Target: a density of states near the Fermi level of 0.437 states/eV per atom ± 0.020 states/eV per atom, sought among 10 crystals that contain silver. Each candidate is a separate rSCAN calculation in GPAW.

Earlier calculations give the following values of mean nearest-neighbour distance for the candidates:

```
candidate,structure,mean nearest-neighbour distance (Å)
LiAg,CsCl type,2.7292
ScAgSn,half-Heusler,2.8054
LaAg,CsCl type,3.3046
AgAu2Sn,P-6m2,2.8077
ScAg,CsCl type,2.9578
Li2AlAg,F-43m,2.7195
CdAg,CsCl type,2.8943
MgAg,CsCl type,2.8642
Mg2AgGe,F-43m,2.9152
In2Ag,antifluorite,2.8613
```

Among crystals that contain silver, a larger mean nearest-neighbour distance has mostly gone with a higher density of states near the Fermi level in earlier results. The search used this as a guide. The first candidate is LiAg, with a density of states near the Fermi level of 0.278 states/eV per atom. With the result too low, the next choice is In2Ag, which has a larger mean nearest-neighbour distance (2.8613 Å). The calculation gives 0.348 states/eV per atom. Too low. Moving to a larger mean nearest-neighbour distance, the search takes Mg2AgGe, at 2.9152 Å, which returns 0.451 states/eV per atom. This crystal is therefore the one sought, and the search ends here.